## Finding the biaxial strain in the (100) plane that gives TaNb5P6 (Amm2) the wanted volume per atom

So here's the problem: for TaNb5P6 (Amm2), what biaxial strain in the (100) plane gives a volume per atom of 15.374 Å³, to within 0.030 Å³? We'll work it out with PBEsol calculations in Quantum ESPRESSO. We can only run the calculation at a fixed set of settings, namely -3, -2, -1 and 0 %.

We start at 0 % and get 15.548 Å³. The value so far is too high. We know that stretching a crystal usually gives it more volume, so the next setting should lie on the side that corrects this. That points to -1 %, which gives 15.353 Å³.

At -1 %, with 15.353 Å³, we're within the tolerance, and we can stop after two runs. An interpolation between the runs puts an exact 15.374 Å³ at roughly -0.89 %.